This section looks for a crystal among 10 crystals that contain nitrogen whose minimum direct gap is 1.430 eV, give or take 0.100 eV. Candidates are calculated one by one with HSE06@PBE in GPAW. The structures used here come from a prior relaxation with rev-vdW-DF2. Below we list the mean atomic mass, which is already available for all candidates.

\begin{tabular}{lr}
\hline
candidate & mean atomic mass (u) \\
\hline
In2NCl (Pmn2\_1) & 69.77 \\
Tl2NCl (Pmn2\_1) & 114.55 \\
GaB2PN2 (Cm) & 25.06 \\
AlBN2 (Pmma) & 16.45 \\
Al2NCl (Pmn2\_1) & 25.86 \\
BN (Fmm2) & 12.41 \\
AsN (Cmc2\_1) & 44.46 \\
AlB5P2N4 (Cm) & 16.58 \\
Ga2NCl (Pmn2\_1) & 47.23 \\
ZnPbNCl (P3m1) & 80.51 \\
\hline
\end{tabular}

Among crystals that contain nitrogen, earlier results indicate that the mean atomic mass and the minimum direct gap tend to move in opposite directions. This is used to guide the choice.

Our first calculation, for AsN, yields 2.609 eV. With the result above the target, we try In2NCl, whose mean atomic mass of 69.77 u is higher. Its result is 1.623 eV. From a linear estimate based on the last two results, the target lies at a mean atomic mass of about 74.72 u. Among those left, ZnPbNCl is nearest (80.51 u) and gives 2.693 eV. Here the trend fails: ZnPbNCl lands further from the target, so factors other than the mean atomic mass must play a part. The search goes on. With the result above the target, we try Tl2NCl, whose mean atomic mass of 114.55 u is higher. Its result is 1.440 eV. With 1.440 eV, Tl2NCl reaches the target of 1.430 eV, after four runs.